# CaZn2P2 (P-3m1): biaxial strain in the (0001) plane required for a given volume per atom

For CaZn2P2 (P-3m1), the biaxial strain in the (0001) plane giving a volume per atom of 17.258 Å³, to within 0.050 Å³, was sought through a series of calculations with PBEsol+D3(BJ) in GPAW. Only the settings -2, -1, 0, +1 and +2 % were open to calculation.

At 0 %, the starting point, the result was 17.798 Å³. It was known that stretching a crystal usually gives it more volume. As the value was too high, -2 % was chosen next, and it gave 17.292 Å³. The target of 17.258 Å³ was thereby met within the tolerance, and the search ended after two runs.